A screen of crystals that contain fluorine for a chosen shear modulus

This search looks among 11 crystals that contain fluorine for one whose shear modulus equals 18.24 GPa, within 0.90 GPa. Candidates are calculated one after the other with PET-MAD-S 1.6 in UPET.

For each candidate, the volume per atom is already known from previous calculations and is listed below.

| candidate | structure | volume per atom (Å³) |
|---|---|---|
| LiBiF6 | R-3 | 13.173 |
| LuSbPNF2 | Pm | 17.962 |
| MgAuF3 | cubic perovskite | 12.210 |
| CsRbHfF6 | P3m1 | 18.280 |
| SrZnF4 | Cmc2_1 | 13.665 |
| YSc2F9 | Cmmm | 17.777 |
| RbKCd2F6 | Fm-3m | 16.946 |
| La4HN3F2 | Pm | 17.349 |
| KTiTlF6 | P3m1 | 15.251 |
| Na2MgF4 | I4/mmm | 12.401 |
| CaCdF4 | Pmmn | 13.219 |

Among crystals that contain fluorine, a larger volume per atom has mostly gone with a lower shear modulus in earlier results. This trend guides the choice of candidates. The search begins with La4HN3F2, which gives 26.50 GPa. Because the value is too high, the search turns to CsRbHfF6, which has a larger volume per atom (18.280 Å³). The calculation gives 13.26 GPa. The last two results, joined by a straight line, meet the target at a volume per atom of about 17.930 Å³. Of the remaining crystals, LuSbPNF2 (17.962 Å³) is closest. It gives 17.96 GPa. The search is complete after three runs, because this crystal matches the target within the tolerance.